The band gap of ScAgSe2 (P-3m1) should come to 0.47 eV, within 0.01 eV. I search over the biaxial strain in the (0001) plane, with LDA in FLEUR. Structural relaxation was done separately, with PBEsol. I can only run the calculation at -0.75, 0, +0.75 and +1.5 %.

I start at 0 %. It gives 0.36 eV. The value is too low, and one run gives no direction. Second run at +1.5 %: 0.47 eV. That meets the target: +1.5 %, with 0.47 eV.